The volume per atom of Zn2SiGeN4 (Pc) as a function of biaxial strain in the (100) plane

At which biaxial strain in the (100) plane does the volume per atom of Zn2SiGeN4 (Pc) reach 11.06 Å³, within 0.01 Å³? We answer this with PET-OMat-S calculations in UPET. The calculations can be set up for the following settings and no others: -0.5, 0, +0.5 and +1 %.

A first run at 0 % returns 11.14 Å³. It is known that stretching a crystal usually gives it more volume. The value so far is too high, so the next run uses -0.5 %, with a result of 11.06 Å³. The run at -0.5 % gives 11.06 Å³ and meets the target. In total the search needed two runs.